At which pressure does the density of AlGaSe5 (I-4) come to 4.995 g/cm³, within 0.010 g/cm³? We run r2SCAN+D3(BJ)-ATM calculations in the unnamed code to find out. We restrict the search to 0, 0.5, 1, 1.5 and 2 GPa, since the setup allows runs at these settings only.

At 0 GPa, the first calculation yields 4.766 g/cm³.

The current value is too low, and pressure raises the density. The next run therefore uses 0.5 GPa and returns 4.851 g/cm³.

By a linear estimate, the target lies at about 1.35 GPa. The run at 1.5 GPa, the nearest available setting, gives 4.999 g/cm³.

The value is close enough to 4.995 g/cm³, so no further runs follow.